# Locating the pressure at which Sr3Hf2SnO9 (P4/mmm) reached the desired lattice parameter a

We sought the pressure at which Sr3Hf2SnO9 (P4/mmm) had a lattice parameter a of 4.0937 Å, within 0.0030 Å, and answered the question with PBE in VASP 6.6.1. Only the settings 0, 2.5, 5 and 7.5 GPa were open to calculation.

The search began at 0 GPa, where the value came out at 4.1366 Å. The value obtained so far was too high. Since pressure usually shortens the lattice parameters, the next run used 2.5 GPa, which gave 4.1152 Å. The last two runs, joined by a straight line, pointed to about 5.0 GPa. The next run was therefore made at 5 GPa, the nearest setting available, and gave 4.0953 Å. It fell within the tolerance, so the search stopped at this point.